Which of the films that contain arsenic meets a target electron affinity

Which of 10 films that contain arsenic has an electron affinity of 4.9 eV, within 0.1 eV? The electron affinity is calculated with r2SCAN in GPAW 26.7.0, one candidate at a time. Structures come from a prior relaxation with PBEsol. Earlier calculations give the band gap of each candidate:

| candidate | crystal structure | film | band gap (eV) |
|---|---|---|---|
| Al2Ga4Sb3As3(11-20) | – | 8 Å, Sb at the surface | 0.737 |
| Ga2InAs2P(11-20) | P3m1 | 6.1 Å | 0.634 |
| GaAs(11-20) | wurtzite | 8.0 Å | 1.714 |
| CdGeAs2(110) | I-42d | 12.6 Å | 0.798 |
| Cd2AsCl(11-20) | R3m | 4.4 Å | 2.213 |
| In3As2P(11-20) | P3m1 | 4.2 Å | 1.873 |
| CuAsS(010) | Pnma | 5.6 Å | 1.066 |
| Al2GaAs3(010) | Imm2 | 18.1 Å | 1.258 |
| Ga2AsCl(100) | Pmn2_1 | 4.0 Å | 1.487 |
| Ga2AsP(100) | Pmn2_1 | 5.9 Å | 0.537 |

The choice draws on earlier results for films that contain arsenic: there, a larger band gap usually comes with a smaller electron affinity.

First calculated is In3As2P(11-20): 3.5 eV.

The value falls short of the target, which points to a smaller band gap. Ga2AsP(100), with 0.537 eV, gives 4.9 eV.

This crystal fits the target, and no further candidates are needed.